Which of 11 crystals of two elements has a band gap of 2.474 eV, within 0.080 eV? We calculate the band gap for one candidate at a time with r2SCAN in VASP 6.6.1. The crystal structures were relaxed with r2SCAN+D3(BJ) before these calculations.

The following table gives the known mean atomic mass for each candidate.

| candidate | structure | mean atomic mass (u) |
|---|---|---|
| TiTe2 | CdI2 type | 101 |
| SnO | Cmce | 67 |
| Hf3Te2 | I4/mmm | 158 |
| P2S3 | P2_1/c | 32 |
| SnSe2 | P6_3mc | 92 |
| BiI | zinc blende | 168 |
| TiS2 | R-3m | 37 |
| WS3 | P4/ncc | 70 |
| GeP | C2/m | 52 |
| MgSe2 | CdI2 type | 61 |
| SiSe2 | Ibam | 62 |

Earlier results for crystals of two elements suggest a rule. Those with a higher mean atomic mass mostly show a smaller band gap, and this steers the choice. The search begins with TiS2, which gives 0.163 eV. Since the value is below the target, the next choice is P2S3, whose mean atomic mass is lower at 32 u. The result is 2.482 eV. This crystal is the one that was looked for, and the search ends.